**Screening crystals of space group I-4m2 for a target mean nearest-neighbour distance**

We searched among 10 crystals of space group I-4m2 for one with a mean nearest-neighbour distance of 2.2892 Å, within 0.0200 Å, calculating the mean nearest-neighbour distance with LDA in CP2K 2026.2 for one candidate at a time.

As a guide to the search, the table below lists the mean atomic mass of each candidate, which is already known.

```
candidate  mean atomic mass (u)
Si2Ge                     42.93
GaIn2Sb2P                 95.64
Ga5In3Sb8                104.20
ScBSe3                    58.54
AlB2As3                   45.56
Hg5Se2S3                 125.71
Ga2CuPS2                  49.68
TiMoN                     52.61
GaIn2As2P                 80.03
GaIn2Bi2P                124.72
```

For crystals of space group I-4m2, a higher mean atomic mass has mostly been found alongside a larger mean nearest-neighbour distance in earlier results, which informed the order in which candidates were examined.

The first candidate, GaIn2As2P, gives a mean nearest-neighbour distance of 2.4955 Å. The value exceeds the target, and we therefore selected Ga2CuPS2, whose mean atomic mass of 49.68 u is lower. Its calculation gives 2.2802 Å. This crystal is therefore the one sought, and the search ended after two runs.